## Finding the biaxial strain in the (0001) plane that gives Zr2Ti2VN5 (R-3m) its wanted density

For Zr2Ti2VN5 (R-3m), we search for the biaxial strain in the (0001) plane that brings the density to 6.39 g/cm³, within 0.01 g/cm³. Each run uses PBE in SIESTA 5.4.2. Only the settings -1.6, -0.8, 0, +0.8 and +1.6 % are available for a run, and the search stays within them.

At 0 %, the first calculation yields 6.31 g/cm³.

So far the value is too low. We know that stretching a crystal usually lowers its density. This points to −1.6 % as the next setting, and it yields 6.43 g/cm³.

A straight line through the last two runs reaches the target at about −1.07 %. The nearest available setting is −0.8 %, and it gives 6.37 g/cm³.

Since 6.39 g/cm³ falls between the results of the adjacent settings −1.6 % and −0.8 %, and both lie outside the tolerance, no setting succeeds. The nearest is −0.8 % with 6.37 g/cm³. A linear estimate puts the target at roughly −1.07 %.